The task is to pick from 13 crystals of space group Cc the one whose band gap is 2.0 eV, to within 0.1 eV. Each candidate in turn is calculated with SCAN, using VASP 6.6.1. The structures were relaxed beforehand with r2SCAN.

As a guide, here is the known mean atomic mass of every candidate.

| candidate | mean atomic mass (u) |
|---|---|
| SiGeSnO6 | 35.0 |
| SiGeSnSe6 | 77.0 |
| SiGeSnTe6 | 109.4 |
| Ni3IrSi4 | 60.1 |
| Al2Se3 | 58.2 |
| Mg2VInO6 | 31.0 |
| Nb2AsP | 72.9 |
| GaIn3N4 | 58.8 |
| SiGeSnS6 | 45.8 |
| AlGa2Sb3 | 88.6 |
| GaAl3N4 | 25.8 |
| Al3Sb2As | 66.6 |
| SiC3 | 16.0 |

Earlier results for crystals of space group Cc link the two properties: a higher mean atomic mass usually means a smaller band gap. We use this to choose.

We start with GaAl3N4, which gives 4.1 eV.

The value is too high. Next comes Nb2AsP, whose mean atomic mass is higher, at 72.9 u. It gives 0.0 eV.

The last two results, joined by a straight line, point to a mean atomic mass of about 49.9 u. Nearest among the remaining crystals is SiGeSnS6, with 45.8 u. Its result is 2.1 eV.

The target was 2.0 eV, and this crystal meets it. We stop after three runs.